I wanted to know at which biaxial strain in the (0001) plane the minimum direct gap of SnC (P6_3mc) would come to 1.410 eV, within 0.030 eV. This was worked out with HSEsol calculations in VASP 6.6.1. All crystals had first been relaxed with PBE, and these structures were then used for the calculations. The only settings at which runs could be carried out were 0, +1.2, +2.4 and +3.6 %.

The search began at 0 %, with a result of 1.528 eV. With the first result too high at the outermost setting, only one direction was left to search. I then ran +1.2 %, and it gave 1.395 eV. This result was close enough to the target of 1.410 eV, and the search was stopped after two runs. By interpolating between the runs, I estimated that exactly 1.410 eV would be reached at about +1.06 %.